Search among crystals of three elements for a given effective hole mass

Among 10 crystals of three elements, one with an effective hole mass of 2.401 mₑ, within 0.080 mₑ, is sought. The effective hole mass is obtained with PBEsol in Quantum ESPRESSO, one candidate per run. The calculations use geometries relaxed earlier with PBE.

The table lists the band gap of each candidate, taken from earlier calculations.

\begin{tabular}{lr}
\hline
candidate & band gap (eV) \\
\hline
InBN2 (P3m1) & 0.7 \\
Tl3Br2Cl (P-6m2) & 2.0 \\
B4PN3 (P-43m) & 1.6 \\
GaInP2 (R3m) & 0.5 \\
YTaO4 (I-4m2) & 2.5 \\
AlInS3 (P6\_3/mmc) & 0.9 \\
TiSiC2 (R3m) & 1.2 \\
TiNiSi (half-Heusler) & 0.8 \\
Al3BiO6 (R3) & 2.6 \\
HfTiO4 (P-42\_1m) & 2.3 \\
\hline
\end{tabular}

The choice is guided by earlier results for crystals of three elements: a larger effective hole mass is mostly found where the band gap is larger.

1. GaInP2 is calculated first and gives 0.126 mₑ.
2. To bring the value up, HfTiO4 is calculated next, with a larger band gap of 2.3 eV. It yields 2.407 mₑ.

This is within the tolerance. The search ends after two runs with this crystal.